The task in this exercise is to find the pressure that brings the mean nearest-neighbour distance of Ba2TiNbO6 (P4/mmm) to 2.170 Å, to within 0.002 Å, using PBEsol as implemented in Quantum ESPRESSO 7.5. Calculations are available only at the following settings: 0, 2.5, 5, 7.5 and 10 GPa.

The first run, at 10 GPa, gives 2.133 Å.

The value so far is too low. Because pressure usually brings the atoms closer together, the next setting should lie on the side this indicates, so we try 5 GPa. It gives 2.150 Å.

Next, a straight line through the two latest points suggests about -0.9 GPa. The nearest available choice, 0 GPa, yields 2.170 Å.

With this result inside the tolerance, the search ends after three runs.